Finding a given band gap among crystals that contain carbon

Task: find which of 13 crystals that contain carbon has a band gap of 0.81 eV, within 0.10 eV. Band gap calculated one candidate at a time with rVV10 in the unnamed plane-wave code.

Formation energy for each candidate, from earlier calculations:

```
candidate    structure  formation energy (eV/atom)
CS2               R-3c                       0.135
H8SeC9          P2_1/c                      -0.069
H5C4SNO4           P-1                      -0.530
H3Se2C4NO          P-1                      -0.099
H3C4S2NO           P-1                      -0.223
H8C9S           P2_1/c                      -0.112
AsH5C4SO4          P-1                      -0.430
Te2C              R-3c                       1.088
Si3Ge2Sn3C4       P3m1                       0.473
Te2H3C4NO          P-1                      -0.010
CO2               R-3c                      -1.438
PH5C4SO4           P-1                      -0.452
Se2C              R-3c                       0.673
```

The choice of candidates relies on earlier results for crystals that contain carbon, in which a higher formation energy has mostly come with a smaller band gap.

First candidate: Se2C. Band gap: 1.82 eV. Too high, so the search moves to a higher formation energy. Te2C, with 1.088 eV/atom, gives 0.75 eV. That meets the target of 0.81 eV, so this crystal is the one looked for. Stopped after two runs.